# Finding the biaxial strain in the (001) plane at which ZrHfO4 (P2_1) reaches a wanted band gap

Using CP2K with PBEsol, we search for the biaxial strain in the (001) plane at which the band gap of ZrHfO4 (P2_1) equals 3.70 eV, allowing 0.01 eV. Runs can be performed at -3.6, -2.4, -1.2 and 0 %, but not at any intermediate setting.

At -2.4 %, the first result is 3.75 eV. The value is above the target. A second run at -1.2 % is needed to find the direction, and gives 3.69 eV. This lies within the tolerance, which completes the search. Interpolated between the runs, 3.70 eV is reached at roughly -1.40 %.